### Selecting from crystals that contain tantalum by formation energy

Using r2SCAN in VASP, we calculate the formation energy of 12 crystals that contain tantalum one at a time until one comes to -0.67 eV/atom, within 0.10 eV/atom.

We already have the mean atomic mass for all candidates. These values are listed here.

\begin{tabular}{lr}
\hline
candidate & mean atomic mass (u) \\
\hline
Ta5W4Mo (P4/mmm) & 173.6 \\
Ta3W4Mo (Pm) & 171.8 \\
TaZn2SbAs4 (Pmm2) & 91.6 \\
HfTa2N3 (P2/m) & 97.1 \\
Ta3WN4 (P-6m2) & 97.8 \\
TaNbVC2 (R3m) & 69.8 \\
Ta2W4CN5 (P3m1) & 98.3 \\
TaNb3C4 (R-3m) & 63.5 \\
Y3TaO7 (Cmcm) & 50.9 \\
TaCoIrRu (Pmmm) & 133.3 \\
Sr2TaInO6 (C2/m) & 56.7 \\
Ta3NbAsP3 (Cm) & 100.4 \\
\hline
\end{tabular}

In earlier results for crystals that contain tantalum, candidates with a higher mean atomic mass have mostly had a higher formation energy, which points the search in a useful direction.

We calculate Ta5W4Mo first and obtain -0.12 eV/atom. The result lies above the target. We therefore move to TaCoIrRu, with a lower mean atomic mass of 133.3 u, and obtain -0.36 eV/atom. A straight line through the last two results puts the target at a mean atomic mass of about 81.2 u. Of the candidates left, TaZn2SbAs4 comes nearest (91.6 u), and it gives -0.05 eV/atom. The result for TaZn2SbAs4 moved away from the target, against the rule of thumb, so the mean atomic mass is evidently not all that counts. We continue the search. To bring the value down, we pick TaNbVC2, whose mean atomic mass of 69.8 u is lower. This yields -0.64 eV/atom. That matches -0.67 eV/atom within the tolerance, so this crystal is the one sought, found after four runs.